Finding the biaxial strain in the (0001) plane that gives AlN (wurtzite) the wanted minimum direct gap

We want to find the biaxial strain in the (0001) plane at which AlN (wurtzite) has a minimum direct gap of 3.6 eV, give or take 0.1 eV. To find it, we run LDA (VWN) in FLEUR MaX-R8.1. One thing to keep in mind: the structures were relaxed beforehand with a different method, PBEsol. We can only run the calculation at a fixed set of settings, namely 0, +1.5, +3 and +4.5 %.

At 0 %, the first calculation comes out at 4.2 eV. So the opening run was at the edge of the range, and it gave too high a value. There is no room to go further out, which means every remaining candidate is on one side. We take +1.5 % next and get 3.9 eV. Using a straight line through the two latest runs, we'd expect the target at about +3.0 %. We run the nearest setting, +3 %, and get 3.6 eV. This is close enough to the target of 3.6 eV, and we can stop.